Setting the density of BaSe (rock salt) by pressure

At what pressure does the density of BaSe (rock salt) reach 5.14 g/cm³, within 0.02 g/cm³? We answer this with PW91 calculations in ABINIT. Only 0, 1, 2 and 4 GPa can be used as settings for the runs.

At 0 GPa the result is 4.90 g/cm³. Because pressure raises the density, a result that is too low calls for a move towards 2 GPa. That run gives 5.15 g/cm³.

That falls within the tolerance, which ends the search after two runs. By interpolation, the value 5.14 g/cm³ itself lies at about 1.92 GPa.